### Locating a crystal with a given density of states near the Fermi level among crystals that contain nitrogen

We have 12 crystals that contain nitrogen and want one with a density of states near the Fermi level of 0.66 states/eV per atom, give or take 0.02 states/eV per atom. The density of states near the Fermi level is obtained from SCAN calculations in GPAW, for one candidate after another. The crystal structures had been relaxed beforehand with a different method, r2SCAN. The table below gives the known mean atomic mass of each candidate.

| candidate | mean atomic mass (u) |
|---|---|
| Nb2W3C2N3 (P-6m2) | 80.3 |
| InBSbN (P3m1) | 65.3 |
| NbN (WC type) | 53.5 |
| AgSnN (P6_3mc) | 80.2 |
| ZrHfSiN3 (P3m1) | 56.6 |
| NbN (rock salt) | 53.5 |
| ZrHfAlN3 (P3m1) | 56.5 |
| NbN (wurtzite) | 53.5 |
| NbN (zinc blende) | 53.5 |
| MgVN2 (P3m1) | 25.8 |
| ZrTiN2 (P-6m2) | 41.8 |
| Na3N (ReO3 type) | 20.7 |

We choose with a rule drawn from earlier results for crystals that contain nitrogen: a higher mean atomic mass mostly means a lower density of states near the Fermi level.

The search begins with NbN (WC type), which gives 0.09 states/eV per atom. That is too low, so next we take a crystal with a lower mean atomic mass: Na3N, whose mean atomic mass is 20.7 u. It gives 0.67 states/eV per atom. Since the result lies within the tolerance, this is the crystal sought and no further candidates need checking.